## Finding the pressure that gives Li2GaAu (F-43m) a chosen Fermi velocity

We want the Fermi velocity of Li2GaAu (F-43m) to come to 11.2 ×10⁵ m/s, give or take 0.1 ×10⁵ m/s, by changing the pressure. Each run is a calculation with r2SCAN in GPAW. Only the following settings are available for runs: 0, 5, 10 and 15 GPa.

At 0 GPa, the starting point, the result is 10.9 ×10⁵ m/s. An initial calculation at the limit of the range gave a value below the target. Only settings in one direction are therefore left, and 10 GPa follows with 11.5 ×10⁵ m/s.

A straight line through the last two runs reaches the target at about 5.0 GPa. The nearest available setting is 5 GPa, which gives 11.2 ×10⁵ m/s. The value falls within the tolerance, so no further runs are needed. In all, the search took three runs.

The table below lists every run described above, in the order in which it was carried out.

\begin{tabular}{lr}
\hline
pressure (GPa) & mean Fermi velocity (×10⁵ m/s) \\
\hline
0 & 10.9 \\
10 & 11.5 \\
5 & 11.2 \\
\hline
\end{tabular}